Target: a mean nearest-neighbour distance of 2.6469 Å for CdSe (wurtzite), within 0.0010 Å. Variable: biaxial strain in the (0001) plane. Method: PBE+D3(BJ) in CP2K. The settings at which a run can be performed are -3, -2, -1 and 0 %, and no intermediate values are available.

A first calculation at 0 % gives 2.6565 Å.

So far the result is too high. It is known that stretching a crystal usually moves its atoms apart. The next setting is therefore -2 %, and it yields 2.6369 Å.

A straight line through the two latest results gives about -1.0 %. The nearest setting that can be used is -1 %. It gives 2.6463 Å.

The result matches 2.6469 Å within the tolerance. The search ends here.